## Finding a crystal with a chosen density among crystals that contain tantalum

We look for a crystal with a density of 6.47 g/cm³, give or take 0.40 g/cm³, among 11 crystals that contain tantalum. The calculations use PET-OMAD-S in UPET 0.3.1 and are done for one candidate at a time. For each candidate, the mean atomic mass is known in advance. It is listed here.

\begin{tabular}{lr}
\hline
candidate & mean atomic mass (u) \\
\hline
Hf4TiTaNb2Si8 (Cmmm) & 84.58 \\
YTaS4 (P2/c) & 66.35 \\
Ta2AsP (Pc) & 116.95 \\
Ta2Nb (CdI2 type) & 151.60 \\
TaNb3Ni8 (P3m1) & 77.43 \\
TiTaAl8 (P2/m) & 44.47 \\
Zr2TiTaSi4 (Pmmm) & 65.45 \\
Ta2Nb2C3N (Cmm2) & 74.72 \\
LiTa2Mo (Heusler) & 116.20 \\
Ta4BC (P4/mcc) & 124.44 \\
LiTaO3 (R3c) & 47.18 \\
\hline
\end{tabular}

Earlier calculations on crystals that contain tantalum show that the density mostly increases with the mean atomic mass. This rule, which we apply only to crystals that contain tantalum, guides the choice. Our first choice is TiTaAl8, which gives 4.52 g/cm³. Too low. We therefore choose Zr2TiTaSi4, whose mean atomic mass is higher (65.45 u), and find 6.73 g/cm³. This is the crystal we were looking for, so the search ends after two runs.